# Finding the strain along [100] under uniaxial stress that gives Zr3HfN4 (C2/m) a chosen mean nearest-neighbour distance

The task: find the strain along [100] under uniaxial stress at which Zr3HfN4 (C2/m) has a mean nearest-neighbour distance of 2.2609 Å, within 0.0004 Å. We calculate with PET-MAD-S 1.6 in UPET 0.3.1. We restrict the search to -3, -2, -1 and 0 %, since these are the only settings at which a run is possible.

A first calculation at -1 % gives 2.2665 Å.

The last value is too high, and stretching a crystal usually moves its atoms apart. So we step to -2 %, where the calculation returns 2.2635 Å.

We fit a straight line to the last two runs and read off about -2.9 %. The run at -3 %, nearest to that, gives 2.2606 Å.

That value lies close enough to the target, 2.2609 Å, and we stop after three runs.